Biaxial strain in the (110) plane and the volume per atom of InSb (zinc blende)

We search for the biaxial strain in the (110) plane that brings the volume per atom of InSb (zinc blende) to 34.6 Å³ within 0.1 Å³, using SG4 in VASP. The setup permits calculations at -1.6, -0.8, 0, +0.8 and +1.6 % and at no other settings.

We start at +1.6 % and obtain 35.3 Å³. The current result is too high, and stretching a crystal usually gives it more volume. The search therefore tries 0 % next and obtains 34.6 Å³. That result meets the tolerance, and the search ends after two runs.